The task is to find, among 10 crystals that contain tellurium, a crystal whose effective hole mass is 0.406 mₑ to within 0.020 mₑ. Each candidate is calculated in turn with LDA, using GPAW. All calculations start from structures that were relaxed with PBEsol in a previous step. Earlier calculations already give the minimum direct gap for each candidate, as listed in the following table.

```
candidate    structure  minimum direct gap (eV)
AuBiTe2O8           P2                    0.972
Li2Ga2TeSe3         C2                    1.864
RbLuTe2           R-3m                    1.882
YAgTeS             R3m                    1.526
MgCd2Te2Se        P3m1                    0.680
MgAg2SiTe4         I-4                    0.723
Mg3Te2S          I-4m2                    1.942
KLiMgTe2         I-4m2                    2.098
Mg3CdTe4            Cm                    1.650
AlCd2AgTe4       I-42m                    0.726
```

For crystals that contain tellurium, earlier results suggest that a larger minimum direct gap mostly goes with a larger effective hole mass. This trend helps us decide which candidate to try next. Our first choice is Mg3CdTe4. Its effective hole mass is 0.344 mₑ. Because the value is below the target, we look for a larger minimum direct gap and take Li2Ga2TeSe3 (1.864 eV). Its result is 0.393 mₑ. This matches the target of 0.406 mₑ, so the search stops after two runs.